A search among crystals of space group I4/mmm that contain fluorine for a crystal with a given band gap

This search looks among 9 crystals of space group I4/mmm that contain fluorine for one whose band gap is 5.4 eV within 0.2 eV, calculating candidates one by one with PBEsol in CP2K.

Values of the mean nearest-neighbour distance from earlier calculations are available for all candidates and appear in the table that follows.

```
candidate     mean nearest-neighbour distance (Å)
SrCa2F6                                    2.3878
Sr2Ti2P2OF2                                2.3399
Sr2Ti2As2OF2                               2.3686
Li3Cl2F                                    2.1237
Rb2ZnF4                                    2.2699
LuYCl2F4                                   2.2414
Sr2Ti2Bi2OF2                               2.4421
Sr2Ti2Sb2OF2                               2.4217
Ba2ScGaO4F2                                2.1795
```

The choice of candidates was guided by earlier results for crystals of space group I4/mmm that contain fluorine, in which a larger mean nearest-neighbour distance mostly came with a smaller band gap.

The first candidate is Sr2Ti2Bi2OF2, whose band gap comes out as 0.0 eV. To raise the result, we choose a crystal with a smaller mean nearest-neighbour distance, LuYCl2F4 at 2.2414 Å, which gives 5.4 eV. Its value matches the target of 5.4 eV within the tolerance, so this crystal is the one the search was looking for.